At which strain along [100] under uniaxial stress does the density of Ba3HfTi2O9 (Cmmm) reach 6.747 g/cm³, within 0.007 g/cm³? I answer this with PBE calculations in VASP 6.6.1. For this exercise, runs are possible at -2, -1, 0, +1 and +2 % only.

I start at 0 % and get 6.711 g/cm³. With the value too low, I look at what we know: stretching a crystal usually lowers its density. This points me to −2 %, and that run gives 6.784 g/cm³. According to a linear estimate from the last two runs, about −1.0 % should hit the target. The nearest available choice is −1 %. It yields 6.748 g/cm³. This is within the tolerance of the target, so I stop here after three runs.